The question here is which of 10 crystals of space group P4/mmm that contain fluorine has a minimum direct gap of 2.465 eV, to within 0.200 eV. We calculate the minimum direct gap for one candidate at a time with PBEsol in GPAW 26.7.0. Earlier calculations give the following volumes per atom for the candidates.

| candidate | volume per atom (Å³) |
|---|---|
| SrCaF4 | 14.624 |
| ScH2F | 14.983 |
| YH2F | 19.210 |
| Tl2SnPbF6 | 20.608 |
| CsKF2 | 23.241 |
| LaH2F | 24.415 |
| RbKZn2F6 | 13.570 |
| Cs2NaBiF6 | 19.904 |
| CsNaF2 | 21.669 |
| CsRbMg2F6 | 14.022 |

Previous results for crystals of space group P4/mmm that contain fluorine point to a trend: a larger volume per atom mostly comes with a smaller minimum direct gap. The search follows this trend.

Starting with Tl2SnPbF6, the result is 0.658 eV. The result is too low. Choosing a smaller volume per atom, we take YH2F, whose volume per atom is 19.210 Å³, and get 2.358 eV. This is the crystal we were looking for, so the search ends here.